Sequential PBEsol calculations in ABINIT are used to identify, among 10 crystals of space group C2/c that contain oxygen, a crystal with a minimum direct gap of 3.22 eV within 0.10 eV. The candidates and their known mean atomic mass:

```
candidate,mean atomic mass (u)
LiInW2O8,51.45
Y2ZrO5,43.63
NaMgBO3,17.68
YBiO4,60.31
LaBiO4,68.65
LuBiO4,74.66
LiMgBO3,15.01
YTaO4,55.64
NaLiV2O6,22.78
SrAl4O7,25.63
```

The selection is guided by earlier results for crystals of space group C2/c that contain oxygen: in these, the minimum direct gap mostly falls as the mean atomic mass rises. Initial candidate: LaBiO4, with 0.93 eV. The value falls short of the target. Y2ZrO5, whose mean atomic mass is lower at 43.63 u, is calculated next. It gives 4.39 eV. A straight line through the last two results places the target at a mean atomic mass of about 52.09 u. The closest remaining candidate is LiInW2O8 (51.45 u), which gives 3.19 eV. This crystal meets the criterion. The search ends after three runs.